Picking from crystals that contain aluminium by band gap

The question now is which of 13 crystals that contain aluminium has a band gap of 1.078 eV, to within 0.200 eV. I calculate the band gap with LDA in Quantum ESPRESSO 7.5, one candidate at a time. I should add that the structures themselves were relaxed earlier with PBEsol, not with the method used for these values.

Each candidate comes with a known mean atomic mass, given in this table.

```
candidate	mean atomic mass (u)
Al2Ga2InSb5 (Imm2)	91.70
AlNiCuMo (Pmmm)	61.29
ScAlO3 (Pnma)	23.99
Al5Co3Cu4 (Cmm2)	47.16
Al3SbAs2 (Imm2)	58.76
Al3P2N (Imm2)	26.15
ScAlMgO4 (R3m)	22.89
Al3Pt (R-3m)	69.01
AlIn3P4 (R3m)	61.92
CaAlInO4 (R3m)	35.13
Al6SbAs4P (Cm)	51.19
AlIn3Sb2PN (Pmm2)	82.49
Al3NiPt (P3m1)	66.94
```

Among crystals that contain aluminium, a higher mean atomic mass has mostly gone with a smaller band gap in earlier results, so I let that steer the search.

1. I start with ScAlO3, whose band gap comes out at 4.587 eV.
2. Since the value lies above the target, I choose a crystal with a higher mean atomic mass. This is Al3Pt (69.01 u), which gives 0.000 eV.
3. A straight line through the last two results puts the target at a mean atomic mass of about 58.43 u. Of the crystals left, Al3SbAs2 comes nearest, at 58.76 u, and it gives 1.000 eV.

The result lies within the tolerance of the target, which makes this the crystal I wanted.